### Screening crystals of space group Cm that contain phosphorus for a target shear modulus

The question is which of 14 crystals of space group Cm that contain phosphorus has a shear modulus of 34.35 GPa, within 3.00 GPa. I calculate the shear modulus with PET-OMAD-S in UPET 0.3.1, one candidate at a time. For each candidate, the formation energy is known from earlier calculations:

```
candidate      formation energy (eV/atom)
Nb4AsP3                            -1.001
Ga3In3Sb5P                         -0.112
GaIn5As3P3                         -0.209
AlGa2In3As3P3                      -0.251
Al2InBiP2                          -0.210
AlGa3InAs3P2                       -0.335
In4Sb3P                            -0.072
TaNbAsP                            -0.869
Al5Ga3As4P4                        -0.233
Al5BP6                             -0.425
In4Sb2AsP                          -0.117
Al2PN                              -0.754
In6SbP5                            -0.160
AlIn5As3P3                         -0.244
```

Earlier results for crystals of space group Cm that contain phosphorus show that those with a higher formation energy mostly have a lower shear modulus. This relation guides the choice among the candidates.

The first calculation, for Nb4AsP3, gives a shear modulus of 88.64 GPa.

The value lies above the target, which points to a higher formation energy. The next candidate is AlGa2In3As3P3, with -0.251 eV/atom, and it yields 30.50 GPa.

A straight line through the last two results puts the target at a formation energy of about -0.301 eV/atom. Of the remaining candidates, AlGa3InAs3P2 comes nearest (-0.335 eV/atom), and it gives 35.68 GPa.

That matches the target of 34.35 GPa, and the search ends after three runs.